The aim was to find the pressure that brings the lattice parameter a of Hg3Te2Se (I-4m2) to 4.4078 Å, within 0.0070 Å. The calculations used PBEsol in VASP. The accessible settings are restricted to 0, 2, 4 and 6 GPa.

A first calculation at 0 GPa yielded 4.5365 Å. So far the result is too high. It is known that pressure usually shortens the lattice parameters. The search therefore moves to 4 GPa. There the value is 4.4365 Å.

From the last two runs, a linear estimate puts the target at about 5.1 GPa. The run at the nearest setting, 6 GPa, yielded 4.4041 Å. This meets the tolerance. In total, the search required three runs.

The following table summarizes every run in the sequence in which it was carried out.

\begin{tabular}{lr}
\hline
pressure (GPa) & a (Å) \\
\hline
0 & 4.5365 \\
4 & 4.4365 \\
6 & 4.4041 \\
\hline
\end{tabular}